Of 11 crystals with the cubic Laves structure, we looked for one with a density of 6.27 g/cm³ to within 0.50 g/cm³, calculating the density with PBEsol in the unnamed plane-wave code for one candidate at a time.

For guidance, the mean atomic mass was already available for every candidate, as listed.

| candidate | mean atomic mass (u) |
|---|---|
| Cu2Ag | 78.3 |
| NaIn2 | 84.2 |
| ScAl2 | 33.0 |
| KBi2 | 152.4 |
| Ir2W | 189.4 |
| Co2W | 100.6 |
| LuAu2 | 189.6 |
| Li2Mg | 12.7 |
| MgCu2 | 50.5 |
| ScCo2 | 54.3 |
| ScGa2 | 61.5 |

Among crystals with the cubic Laves structure, earlier results had shown that the density was mostly higher where the mean atomic mass was higher. We used this to pick candidates.

For the first candidate, Li2Mg, the density came out as 1.08 g/cm³. Since the result was too low, we chose ScGa2, with a higher mean atomic mass of 61.5 u. It gave 6.03 g/cm³. The target of 6.27 g/cm³ was met by ScGa2, which gave 6.03 g/cm³.